Search among crystals of space group P-4m2 that contain arsenic for a target lattice parameter a

This entry searches 13 crystals of space group P-4m2 that contain arsenic for a lattice parameter a of 4.591 Å within 0.040 Å. Each candidate is calculated in turn with PBE+D3(BJ) in CP2K. Each candidate with its known mean atomic mass:

| candidate | mean atomic mass (u) |
|---|---|
| Ga4As3P | 67 |
| Al2SbAs | 63 |
| In4Sb3As | 112 |
| B2AsN | 28 |
| In2SbAs | 107 |
| B2BiAs | 76 |
| ZnSnAs2 | 83 |
| B2SbAs | 55 |
| AlBAs2 | 47 |
| Ga2AsP | 61 |
| GaAlAs2 | 62 |
| Ga2SbAs | 84 |
| In2AsN | 80 |

Earlier results for crystals of space group P-4m2 that contain arsenic show that those with a higher mean atomic mass mostly have a larger lattice parameter a. This trend guides the choice of candidates, and it applies only to crystals of space group P-4m2 that contain arsenic.

The first candidate is B2SbAs, with a lattice parameter a of 3.534 Å. This is too low, so a crystal with a higher mean atomic mass is next: In4Sb3As, with 112 u. It gives 4.587 Å. The search stops here, since this crystal meets the target. Total: two runs.